Which biaxial strain in the (010) plane brings the in-plane stress of GaInSbP (Pmm2) to 1.72 GPa, give or take 0.20 GPa? The answer comes from PET-MAD-S 1.6 calculations in UPET. No values are stored for settings other than -1.6, -0.8, +0.8 and +1.6 %.

A first calculation at +0.8 % yields 0.86 GPa.

So far the result is too low, and more stretching needs more tensile stress. This points to +1.6 % as the next setting. It gives 1.69 GPa. With the target of 1.72 GPa met within the tolerance, the search ends.